## Thickness of a film with (100) faces and the electron affinity of GaAlP2 (P-4m2)

This section asks one question. What thickness of a film with (100) faces gives GaAlP2 (P-4m2) an electron affinity of 4.19 eV, within 0.01 eV? Runs with HSE06@PBE in GPAW settle it. A separate relaxation with PBE gave the crystal structures used here. Only the settings 5.8, 9.7, 13.6 and 17.5 Å are available for runs.

We start at 5.8 Å. The result is 4.85 eV.

The search started from an extreme setting. That run gave a value that was too high. All remaining settings therefore lie on one side. The next choice was 13.6 Å, which gave 4.19 eV. The value falls within the tolerance. The search took two runs in all.